Question: at which biaxial strain in the (0001) plane does the density of Li3P (P6_3/mmc) reach 1.532 g/cm³, within 0.006 g/cm³? Calculations with PBEsol+D3 in GPAW 26.7.0 answer it. The calculations can be done at -2, -1, 0, +1 and +2 % and at no other setting.

First run: -2 %, giving 1.598 g/cm³.

Because stretching a crystal usually lowers its density and the current value is too high, the next setting to try is 0 %. This yields 1.536 g/cm³.

This lies within the tolerance. The search ends.